The question is at which thickness of a film with (11-20) faces the ionisation energy of HfSiC2 (R3m) reaches 3.781 eV, within 0.010 eV. This is answered by calculations with PBEsol in VASP 6.6.1. It should be kept in mind that calculations are possible at 6.6, 8.2, 9.8 and 11.5 Å and at no other settings.

At 11.5 Å, a value of 3.645 eV is obtained. The first run was made at an extreme of the available settings, and its result was too low. Only settings on one side therefore remain, so 8.2 Å was tried next. This gave 3.843 eV. Since the target falls between the values obtained at 8.2 Å and 11.5 Å, a run at 9.8 Å was made, giving 3.781 eV. The target of 3.781 eV is thus met within tolerance, and the search stops here.